# Finding the biaxial strain in the (0001) plane at which Sb2Te3 (R-3m) reaches a set strain normal to the plane

Goal: a strain normal to the plane of -2.236 % for Sb2Te3 (R-3m), within 0.200 %, by adjusting the biaxial strain in the (0001) plane. All runs use PBE+D3(BJ) in VASP 6.6.1. Calculations can be run at -2, -1, +1 and +2 %, but not at values in between or beyond these.

My first run is at -2 % and gives 2.169 %.
The value so far is too high. Since a crystal that is stretched in a plane usually gets thinner across it, I moved to +1 %, which gave -1.067 %.
From the last two runs, a linear estimate gives roughly +2.1 %. I use +2 %, as close as the settings allow, and get -2.131 %.
This result is close enough to the target of -2.236 %, and I end the search after three runs.